## On locating a prescribed mean nearest-neighbour distance among crystals that contain manganese

A mean nearest-neighbour distance of 2.022 Å, within 0.020 Å, is to be found among 12 crystals that contain manganese. Calculations with AM05 in SIESTA are carried out for one candidate at a time. The mean atomic mass of each candidate is already known and is listed in the table below.

| candidate | structure | mean atomic mass (u) |
|---|---|---|
| MnZnSe2 | P3m1 | 69.56 |
| Mn3GaN | Pm-3m | 49.71 |
| MnS2 | Pa-3 | 39.69 |
| MnFe2 | Fmmm | 55.54 |
| MnAu | CsCl type | 125.95 |
| Mn3CuF8 | P2/m | 31.70 |
| MnSe | zinc blende | 66.95 |
| MnHgS2 | Cm | 79.91 |
| MnInNi2 | Heusler | 71.79 |
| Rb2MnF6 | Fm-3m | 37.76 |
| Mn2P2O7 | C2/m | 25.80 |
| RbMnF3 | cubic perovskite | 39.48 |

Among crystals that contain manganese, earlier results indicate that the mean nearest-neighbour distance is mostly larger where the mean atomic mass is higher. The candidates are selected with this in mind.

1. As the first candidate, MnHgS2 is taken. Its mean nearest-neighbour distance comes out as 2.401 Å.
2. To lower the result, a crystal with a lower mean atomic mass is required, and Mn3GaN, with 49.71 u, is selected. It gives 2.020 Å.

This crystal is therefore the one that was sought, and the search ends.